Among 14 crystals of two elements, a crystal with a refractive index of 1.85 within 0.04 is sought. The refractive index is calculated for one candidate at a time, with PBEsol in Quantum ESPRESSO.

For each candidate, the band gap has been obtained in earlier calculations. The values are as follows.

```
candidate    structure  band gap (eV)
BeO        zinc blende          6.709
CsBr         rock salt          4.345
GeC        zinc blende          1.529
SrCl2            P-62m          4.658
LiBr         CsCl type          3.056
PbCl2             Pnma          3.755
La2O3           P6/mmm          1.390
B6O               R-3m          1.840
MgO          rock salt          4.634
SrO2            I4/mmm          2.794
AlAs       zinc blende          1.337
CaS          rock salt          2.159
SiC           wurtzite          2.126
SrSe         rock salt          2.037
```

The choice is guided by earlier results for crystals of two elements, in which a larger band gap mostly came with a lower refractive index.

1. The refractive index of GeC, taken first, comes out as 2.82.
2. With the result too high, SrCl2 is calculated next, as its band gap of 4.658 eV is larger. The value obtained is 1.84.

The target of 1.85 is met, so this is the crystal that was looked for.